For PdPtGe (Pm), the biaxial strain in the (010) plane required for an in-plane stress of -1.67 GPa within 0.20 GPa is located by successive PET-OMAD-S runs in UPET 0.3.1. Calculations are available only at the following settings: -1.6, -0.8, +0.8 and +1.6 %.

The first run, at +1.6 %, gives 1.43 GPa.
It is known that more stretching needs more tensile stress. As the value so far is too high, the search moves to -0.8 %, which gives -0.68 GPa.
A linear fit to the two most recent results places the target near -1.93 %. At -1.6 %, the nearest setting available, the result is -1.70 GPa.
This lies within the tolerance, and the search ends.